Candidates for a target net spin moment per atom among crystals of four elements

Target: a net spin moment per atom of 0.321 μB, within 0.040 μB, among 12 crystals of four elements. Each candidate is calculated separately with PBE in VASP 6.6.1.

Table: mean nearest-neighbour distance of the candidates, from earlier calculations.

```
candidate    structure  mean nearest-neighbour distance (Å)
RbGaCuN2         P-4m2                                2.243
Fe2Ni8PdPt        P2/m                                2.503
RbK2Mn2F7       I4/mmm                                2.281
Fe3NiAg2Pt6       C2/m                                2.671
NaMn2InTe4       I-42m                                2.780
HfTi2VO8            Cm                                1.878
TiNb2VO8          C2/m                                2.001
Hf2TiVO8            Pm                                1.876
Fe5Co2Ni2Pd     P4/mmm                                2.479
Ca2TaFeO6       P4/mmm                                2.083
LiCuPO4            R-3                                1.666
Sc2MnS4Cl2      I4/mmm                                2.393
```

Among crystals of four elements, a larger mean nearest-neighbour distance mostly goes with a larger net spin moment per atom, according to earlier results. The choice of the next candidate follows this trend.

1. Starting with HfTi2VO8 gives 0.083 μB.
2. The result is too low. TiNb2VO8, with a larger mean nearest-neighbour distance of 2.001 Å, follows and gives 0.219 μB.
3. The straight line through the two latest results reaches the target near a mean nearest-neighbour distance of 2.093 Å. The nearest candidate left is Ca2TaFeO6, at 2.083 Å, which gives 0.347 μB.

This crystal satisfies the tolerance for the target value 0.321 μB, which ends the search after three runs.